## Selecting crystals of space group Fm-3m by degree of spin polarisation near the Fermi level

We calculate the degree of spin polarisation near the Fermi level of 10 crystals of space group Fm-3m one after the other with LDA in SIESTA 5.4.2, until a value lies within 3 % of 95 %. Lattice parameters and atomic positions were fixed at the values from an r2SCAN relaxation. The mean atomic mass of each candidate, known beforehand, is listed here.

| candidate | mean atomic mass (u) |
|---|---|
| Sr2TiCrO6 | 37 |
| Sr2CrSnO6 | 44 |
| Ni7Sb | 67 |
| ZrCoF6 | 33 |
| Sr2CrGeO6 | 40 |
| Sr2CrMoO6 | 42 |
| Sr2MnMoO6 | 42 |
| Sr2HfCrO6 | 50 |
| Mg2FeBr6 | 65 |
| Sr2CrPbO6 | 53 |

Among crystals of space group Fm-3m, a higher mean atomic mass has mostly gone with a lower degree of spin polarisation near the Fermi level in earlier results, and the search uses this as a guide.

1. The search begins with Sr2TiCrO6, which gives 100 %.
2. To bring the value down, Sr2CrMoO6 is chosen for its higher mean atomic mass of 42 u. It yields 96 %.

This value matches the target of 95 % within the tolerance, so the search ends with this crystal.